**Crystals of space group Cm: selection by shear modulus**

A search was made among 10 crystals of space group Cm for a shear modulus of 44.8 GPa, within 2.0 GPa, with each candidate calculated in turn using MACE-MPA-0+D3(BJ) in MACE. The following table records the formation energy of the candidates, taken from calculations made earlier.

\begin{tabular}{lr}
\hline
candidate & formation energy (eV/atom) \\
\hline
Sn6Se11S & -0.42 \\
Bi2Sb2Te3S3 & -0.26 \\
BiSb3Te3Se3 & -0.25 \\
Al6Sb2As3P & -0.32 \\
MgBeCd2Te4 & -0.40 \\
MgZn5O6 & -1.79 \\
W3MoSe2S6 & -0.87 \\
W2Mo2SeS7 & -0.93 \\
ScZn2Al3O8 & -2.81 \\
Y2Sc3AlN6 & -1.79 \\
\hline
\end{tabular}

In earlier results for crystals of space group Cm, crystals whose formation energy was higher mostly had a lower shear modulus. Candidates were chosen with this in mind.

The first candidate was Y2Sc3AlN6, whose shear modulus came out as 119.5 GPa. As the value exceeded the target, the next candidate was BiSb3Te3Se3, whose formation energy was higher at -0.25 eV/atom. The result was 16.4 GPa. By a linear estimate from the two latest results, the target corresponds to a formation energy of about -0.67 eV/atom. The closest remaining candidate, W3MoSe2S6 at -0.87 eV/atom, yielded 43.9 GPa. With this result the search was complete, as the crystal met the target.